The target is a mean nearest-neighbour distance of 3.098 Å for CsGeI2Br (Pmmm), with a tolerance of 0.002 Å. The biaxial strain in the (001) plane is varied between runs, each calculated with PBEsol in VASP 6.6.1. At settings other than -1.6, -0.8, 0, +0.8 and +1.6 %, no runs could be done.

At 0 %, the first calculation yields 3.085 Å. It is known that stretching a crystal usually moves its atoms apart. With the current value too low, the search therefore moves to +0.8 %, where the result is 3.091 Å. A straight line fitted through the two latest points meets the target near +1.73 %. The closest setting available, +1.6 %, yields 3.097 Å. This result is close enough to the target of 3.098 Å, so the search stops here, after three runs in total.